## Memo: which of the crystals of space group P3m1 meets the wanted minimum direct gap

I am looking for a crystal among 12 crystals of space group P3m1 whose minimum direct gap is 1.85 eV, give or take 0.09 eV. Each candidate is calculated separately with G0W0@PBEsol in VASP 6.6.1. I did not relax the structures in this step. They had been relaxed with PBEsol beforehand. The mean atomic mass is already known for every candidate and is listed below.

| candidate | mean atomic mass (u) |
|---|---|
| Zn3CdS4 | 55 |
| MgZn2O3 | 34 |
| AlIn2P3 | 58 |
| MgZn2S3 | 42 |
| CuSbS2 | 62 |
| SnC | 65 |
| Si4SnC5 | 29 |
| Zn3CdSe4 | 78 |
| GaB2PN2 | 25 |
| MgZn2Te3 | 90 |
| MgZn2Se3 | 65 |
| GaAl3N4 | 26 |

Earlier results for crystals of space group P3m1 show that those with a higher mean atomic mass mostly have a smaller minimum direct gap. This relation guides the choice among the candidates.

The first calculation, for Si4SnC5, gives a minimum direct gap of 3.28 eV. Above the target, so next comes Zn3CdS4, whose mean atomic mass is higher at 55 u. It gives 2.61 eV. That is too high, so the next candidate should have a higher mean atomic mass. I chose SnC, whose mean atomic mass is 65 u. It gives 1.36 eV. From the last two runs, a straight line reaches the target at a mean atomic mass of about 61 u. I took CuSbS2 (62 u), the nearest one left, and got 0.38 eV. The result for CuSbS2 moved away from the target, against the rule of thumb, so mean atomic mass is not the only factor. I continue the search. Since the result is below the target, I picked a crystal with a lower mean atomic mass: AlIn2P3, at 58 u. It gives 1.90 eV. The result meets the target value 1.85 eV, so this is the crystal I was looking for.